# The work function of films with (010) faces that contain molybdenum: finding a suitable crystal

Among 9 films with (010) faces that contain molybdenum, we seek one whose work function is 4.705 eV, to within 0.010 eV. Each candidate is calculated in turn with PBEsol, using VASP 6.6.1. The mean nearest-neighbour distance of each candidate is known from earlier calculations and is listed in the following table.

```
candidate       crystal structure                    film  mean nearest-neighbour distance (Å)
Ti2TaMo3(010)                Cmmm                   6.9 Å                               2.6736
W2Mo(010)                    Fmmm                   4.5 Å                               2.5666
TaWMo3(010)                    Cm                   8.9 Å                               2.6497
Ta2MoCN2(010)                Amm2                   9.1 Å                               2.0179
WMo(010)                     Imma                   8.9 Å                               2.6625
NbW2MoSi8(010)               Cmmm                   7.9 Å                               2.5237
Ta2WMo3(010)                    –  14 Å, W at the surface                               2.7098
WMo3Si8(010)                 Immm                   3.9 Å                               2.4857
TiTaMo2(010)                 Imm2                   6.7 Å                               2.6471
```

Earlier results for films with (010) faces that contain molybdenum show that those with a larger mean nearest-neighbour distance mostly have a larger work function as well. This guides the choice of the next candidate. The search starts at W2Mo(010), whose calculated work function is 4.608 eV. Since the value is too low, the next candidate should have a larger mean nearest-neighbour distance. We choose Ta2WMo3(010) (2.7098 Å), which gives 4.701 eV. This crystal is therefore the one sought, and the search ends here.